Calculations with r2SCAN, run in VASP 6.6.1, can tell us at which share of In replaced by Al the lattice parameter a of In2AsP (Cm) comes to 4.2563 Å, within a tolerance of 0.0200 Å. It helps to keep in mind that the calculations cover just 0, 25, 62.5, 75 and 100 %, and nothing beyond these settings.

The first run, at 62.5 %, gives 4.0479 Å. Since the result lies below the target and one run says nothing about the trend, a second run follows at 75 %. The result is 4.0115 Å. That step moved the result away from the target. Turning around, we try 0 % and get 4.2457 Å. This result is within the tolerance, which brings the search to an end.